Calculations with PBE in VASP are used to find, among 11 crystals of space group P4/mmm, a crystal whose Young's modulus equals 208.48 GPa to within 10.00 GPa. Only one candidate is calculated at a time. The candidates are listed below together with their mean nearest-neighbour distance, taken from earlier calculations.

| candidate | mean nearest-neighbour distance (Å) |
|---|---|
| TiVC2 | 2.1129 |
| Rb2IBr | 3.7365 |
| MgSnTe2 | 3.1044 |
| MgSnS2 | 2.7908 |
| Cs2GePbI6 | 3.3021 |
| KLaSn2O6 | 2.2110 |
| HfSiCN | 2.1593 |
| YInN2 | 2.4120 |
| MgSnSe2 | 2.9126 |
| Al3Ni2Rh | 2.5276 |
| CoAu | 2.7321 |

For crystals of space group P4/mmm, a larger mean nearest-neighbour distance has been found in earlier results to go mostly with a lower Young's modulus, and the selection was guided accordingly.

The search is started with YInN2, which gives 243.06 GPa. This result is too high, so a crystal with a larger mean nearest-neighbour distance is taken next: Al3Ni2Rh, with a mean nearest-neighbour distance of 2.5276 Å. It gives 208.17 GPa. This is within the tolerance of the target, 208.48 GPa, and this crystal is therefore identified as the one sought. The search ended after two runs.